Searching crystals that contain tantalum for a target elastic constant C12

The target is an elastic constant C12 of 162.2 GPa, with a tolerance of 7.0 GPa. We compute candidates from 14 crystals that contain tantalum one after the other, using PBE in VASP 6.6.1.

The following table gives the formation energy of the candidates, as obtained in earlier calculations.

| candidate | structure | formation energy (eV/atom) |
|---|---|---|
| TiTaCu2 | Heusler | 0.09 |
| TaN | P-62m | −1.18 |
| TaRu3 | Cu3Au type | −0.18 |
| TaN | I4_1md | −1.12 |
| Ta3C2 | R3m | −0.56 |
| ZrTaF6 | Fm-3m | −2.86 |
| LaTi2TaO8 | I-4m2 | −2.99 |
| LaTaGe2O8 | I-4m2 | −2.26 |
| MgTaO3 | cubic perovskite | −2.24 |
| TaMoSi2 | R-3m | 0.11 |
| KTaAg2S4 | I-42m | −0.72 |
| Ba2TiTaO6 | Fm-3m | −3.06 |
| TaAlRu2 | P4/mmm | −0.66 |
| Ta3MoC4 | Pm-3m | −0.45 |

Earlier results indicate that, among crystals that contain tantalum, the elastic constant C12 is mostly higher when the formation energy is higher. We let this guide the search.

The search opens with MgTaO3. Its elastic constant C12 is 101.2 GPa. Since the result is too low, we go to a higher formation energy: TaN (I4_1md), at −1.12 eV/atom, gives 157.9 GPa. This crystal is the one the search looks for, and the search ends after two runs.